Share of Hg replaced by Cd needed to reach a target band gap in MgHg2Te3 (I-4m2)

We look for the share of Hg replaced by Cd at which the band gap of MgHg2Te3 (I-4m2) equals 1.15 eV, allowing a tolerance of 0.04 eV. The answer comes from calculations with PBEsol in VASP. Calculations are available only at the following settings: 25, 50, 75 and 100 %.

The first run, at 75 %, gives 0.86 eV. This is too low, and with only one run it is not yet clear which way to go. A second run is therefore made at 25 %, giving 0.35 eV.

Since the last step led away from the target, we try the other side, at 100 %, where the value is 1.15 eV. This is close enough to 1.15 eV to stop, after three runs in total.